The question is which of 13 crystals of space group Amm2 has a transverse speed of sound of 1.85 km/s, within 0.10 km/s. It is answered by calculating the transverse speed of sound of the candidates one by one, with SevenNet-l3i5 in SevenNet 0.13.0. For each candidate, the volume per atom has been calculated before. The values are as follows.

| candidate | volume per atom (Å³) |
|---|---|
| TaAlPb2O6 | 12.59 |
| B4BiP3 | 13.66 |
| RuWO5 | 13.53 |
| Hf2Co4SiGe3 | 14.31 |
| Sr2HfTiO6 | 13.45 |
| SrCaIr2O6 | 12.18 |
| B4SbP3 | 13.16 |
| Y2AlRe2Sb | 21.29 |
| Ba2AlAs | 34.78 |
| Ca2Ir2S5O | 18.37 |
| Co3Cu3Sn2 | 13.56 |
| B4AsP3 | 12.32 |
| AlIn3As3P | 27.28 |

The choice of candidates can be guided by earlier results for crystals of space group Amm2. In those, the transverse speed of sound was mostly lower when the volume per atom was larger.

1. A value of 3.17 km/s is obtained for TaAlPb2O6, the first candidate.
2. This result is too high, so a crystal with a larger volume per atom is chosen next: Y2AlRe2Sb, whose volume per atom is 21.29 Å³. It gives 2.09 km/s.
3. The result lies above the target. For this reason AlIn3As3P is taken next, as its volume per atom is larger (27.28 Å³). A value of 2.40 km/s is obtained.
4. With AlIn3As3P, the search has moved away from the target, contrary to the rule of thumb. Volume per atom is thus only a rough guide, and further candidates are tried. A larger volume per atom should bring the value down, so Ba2AlAs is chosen, with 34.78 Å³. Its result is 1.80 km/s.

The target, 1.85 km/s, is met within the tolerance, so the search ends with this crystal after four runs.